The target is an electron affinity of 3.122 eV ± 0.050 eV. Among 12 films with (11-20) faces that contain bismuth, candidates are calculated one by one using HSE06 (VASP). Structural relaxation was performed with PBE before the property calculations.

For each candidate, the band gap is available from earlier calculations and is given in the table below.

```
candidate	crystal structure	film	band gap (eV)
CaMg2Bi2(11-20)	P-3m1	4.8 Å	1.707
In6BiSb3P2(11-20)	–	7 Å, P at the surface	0.837
Mg2Sn2BiAs3(11-20)	–	9 Å, Bi at the surface	0.805
CaMg2BiAs(11-20)	–	10 Å, As at the surface	1.132
NaBiTeSe(11-20)	R3m	4.4 Å	2.425
In4BiSbP2(11-20)	–	9 Å, Bi at the surface	1.359
In6BiSb3As2(11-20)	–	7 Å, As at the surface	0.800
Al2BiAs(11-20)	R3m	8.6 Å	1.268
In2BiSb(11-20)	R3m	7.2 Å	0.660
NaBiS2(11-20)	R-3m	4.1 Å	3.057
Mg3Bi2(11-20)	P-3m1	4.7 Å	1.470
AlInBiSb(11-20)	R3m	4.6 Å	1.577
```

The selection is guided by earlier results for films with (11-20) faces that contain bismuth: in these, the electron affinity mostly falls as the band gap rises.

1. The first calculation, for Al2BiAs(11-20), yields 3.723 eV.
2. This is above the target, so the next candidate has a larger band gap: AlInBiSb(11-20), with a band gap of 1.577 eV. It gives 3.523 eV.
3. A linear estimate in band gap gives about 2.197 eV. The best match left is NaBiTeSe(11-20) (2.425 eV), with 2.930 eV.
4. The last value lies below the target. Moving to a smaller band gap, CaMg2Bi2(11-20) (1.707 eV) is calculated, and 3.107 eV is obtained.

The crystal therefore matches the target of 3.122 eV within tolerance, after four runs.